A computational search of crystals of four elements for a specified bulk modulus

Among 11 crystals of four elements, the aim is a bulk modulus of 131.8 GPa (tolerance 4.0 GPa). Candidates are calculated one by one using r2SCAN+D4 in the unnamed code.

The candidates and their volume per atom, as obtained in earlier calculations, are:

```
candidate    structure  volume per atom (Å³)
GaIn2Sb2As        P3m1                  30.5
GaIn2Sb2P         P3m1                  29.5
GaInCu2O4        P-6m2                  12.2
AlIn3BiAs3        Amm2                  29.0
MgZnCd2S4           Pm                  22.9
AlGaTeSe          P3m1                  27.9
Ga4TeSe2S         P3m1                  25.3
MgZn3Cd2O6        P31m                  13.1
Al4TeSe2S         P3m1                  25.8
Mg3Zn2CdSe6       P31m                  25.2
Na2In3AgS6        C2/m                  20.3
```

Prior data on crystals of four elements link a larger volume per atom with a lower bulk modulus in most cases. This relation directs the search.

1. Starting with AlGaTeSe, we obtain a bulk modulus of 26.9 GPa.
2. The result falls short of the target. We turn to GaInCu2O4, whose volume per atom is smaller at 12.2 Å³, and obtain 155.8 GPa.
3. A straight line through the last two results puts the target at a volume per atom of about 15.1 Å³. Of the remaining candidates, MgZn3Cd2O6 comes nearest (13.1 Å³) and gives 129.8 GPa.

With the target of 131.8 GPa met, this crystal is the one sought, found after three runs.